Strain along [001] under uniaxial stress needed for a chosen transverse strain in Li2TiNiS4 (P2/m)

This search finds the strain along [001] under uniaxial stress for which the transverse strain of Li2TiNiS4 (P2/m) equals 0.20 % within 0.04 %. Calculations: PET-OMat-S, UPET. Calculations exist for -2, -1, +1 and +2 % and for no other settings.

The first run, at -2 %, gives 0.42 %. The current value is too high, and a crystal that is stretched in one direction usually shrinks across it. We therefore try +1 % and get -0.18 %. From the last two runs, a straight line hits the target at roughly -0.9 %. At -1 %, the closest setting, the result is 0.21 %. That matches 0.20 % within the tolerance, and the search is done.